At what biaxial strain in the (0001) plane does AlGaSbAs (P3m1) reach a strain normal to the plane of 0.912 %, within 0.090 %? To find out, I run calculations with PBE+D4 in VASP 6.6.1. For reference, the settings that can be run are -2, -1, +1 and +2 %. Values in between cannot be computed directly.

First run: at −1 %, the value is 0.440 %.

The value so far is too low. Since a crystal that is stretched in a plane usually gets thinner across it, the next run moves to −2 %, which gives 0.902 %.

This lies within the tolerance of the target, so the search ends here.